Setting the static permittivity of Li2PtH6 (Fm-3m) through the biaxial strain in the (001) plane

Which biaxial strain in the (001) plane gives Li2PtH6 (Fm-3m) a static permittivity of 11.9, within 0.1? Runs with PBEsol in Quantum ESPRESSO 7.5 settle the question. Calculations are available only at the following settings: 0, +1.2, +2.4 and +3.6 %.

A first run is made at 0 %. It gives 10.9.

Because the first setting lay at the limit of the range and the value came out too low, only one side is left to search. The run at +2.4 % gives 11.9. This is within the tolerance, which ends the search after two runs.